The aim is to find the strain along [0001] under uniaxial stress at which the density of K4TaSbO6 (P3) reaches 4.36 g/cm³, within 0.01 g/cm³. Calculations with PBE in GPAW are used to answer this. Calculations are available only at the settings -4.5, -3, -1.5 and 0 %.

A first calculation at 0 % gives a value of 4.32 g/cm³.

The value so far is too low. Since stretching a crystal usually lowers its density, the next run used -1.5 %, which gave 4.38 g/cm³.

Between the neighbouring settings -1.5 % and 0 %, the result passes the target of 4.36 g/cm³, but neither setting gives a value within the tolerance. The closest result, 4.38 g/cm³, belongs to -1.5 %. A linear estimate between the two puts the target at about -1.0 %.